Finding a crystal with a set maximum zone-centre phonon frequency without LO shift among crystals of space group P-4m2

Which of 9 crystals of space group P-4m2 had a maximum zone-centre phonon frequency without LO shift of 177.9 cm⁻¹, within 10.0 cm⁻¹? We calculated one candidate after another with vdW-DF-cx in SIESTA. The table gives the mean atomic mass of each candidate, known in advance.

```
candidate  mean atomic mass (u)
In2SbN                    91.35
ZrGeO4                    37.98
Si7Ge                     33.65
Si7Sn                     39.41
In2SbP                    95.59
Al2SbAs                   62.66
GeSnPb2                  151.44
ZrPCl                     52.55
In2SbAs                  106.58
```

Among crystals of space group P-4m2, earlier results had shown that the maximum zone-centre phonon frequency without LO shift was mostly lower where the mean atomic mass was higher. We used this to pick candidates.

The maximum zone-centre phonon frequency without LO shift of In2SbAs, the first candidate, was 200.2 cm⁻¹.

The result was above the target, so GeSnPb2 came next, at a higher mean atomic mass of 151.44 u. It gave 177.4 cm⁻¹.

It met the target of 177.9 cm⁻¹, so no further crystals were examined.